### Finding the biaxial strain in its plane that gives SnPbI6 (single layer) the wanted ionisation energy

For SnPbI6 (single layer) we search for the biaxial strain in its plane that gives an ionisation energy of 6.38 eV within 0.01 eV. Each run is a PBEsol calculation in GPAW 26.7.0. Runs are possible only at 0, +1.2, +2.4 and +4.8 %.

The first run, at 0 %, gives 6.15 eV.

With the first run at an end of the range and its value too low, there is just one side left to search. Next in line is +2.4 %, giving 6.26 eV.

A straight line through the last two runs reaches the target at about +5.0 %. The nearest setting we can use is +4.8 %, and it gives 6.38 eV.

That is within the tolerance, so the search ends here.

All runs from the steps above are gathered here in order of execution.

```
strain (%)  ionisation energy (eV)
0                             6.15
2.4                           6.26
4.8                           6.38
```